# Finding a target isotopically pure lattice thermal conductivity at 300 K among crystals that contain zinc

Using PBEsol in the unnamed code, I calculate the isotopically pure lattice thermal conductivity at 300 K of 11 crystals that contain zinc one by one until one comes to 10 W/(m K), within 1 W/(m K). From earlier calculations I already know the Debye temperature of every candidate:

| candidate | structure | elastic Debye temperature (K) |
|---|---|---|
| Zn3CdO4 | Pmm2 | 330.5 |
| Zn2GeSnAs4 | I-4 | 293.7 |
| MgZn5Se6 | Pmm2 | 265.2 |
| Zn2SiGeSb4 | I-4 | 260.3 |
| ZnCd4Te3Se2 | R3m | 178.0 |
| RbZnF3 | cubic perovskite | 381.0 |
| ZnHgSe2 | Pmn2_1 | 192.6 |
| ZnBeS2 | Pmc2_1 | 475.0 |
| MgZn5Se2S4 | P3m1 | 309.6 |
| Mg2Zn2CdSe5 | I-4m2 | 234.2 |
| Mg2Zn2CdTe5 | I-4m2 | 189.2 |

For crystals that contain zinc, a higher Debye temperature has mostly gone with a higher isotopically pure lattice thermal conductivity at 300 K in earlier results, and this guides my choice. I start with Zn2SiGeSb4. The calculation gives 15 W/(m K). I need a lower value, so I go to a crystal with a lower Debye temperature. For Mg2Zn2CdTe5, with 189.2 K, I get 6 W/(m K). By a straight line through the two latest results, the target should lie at a Debye temperature near 220.8 K. The remaining crystal closest to this is Mg2Zn2CdSe5 (234.2 K). Its result is 7 W/(m K). After three runs, I have not found the crystal I am looking for. The results so far and the rule that guided the search put its Debye temperature between 234.2 K and 260.3 K, but none of the candidates I have not yet tried falls in that range. The closest result was for Mg2Zn2CdSe5, at 7 W/(m K).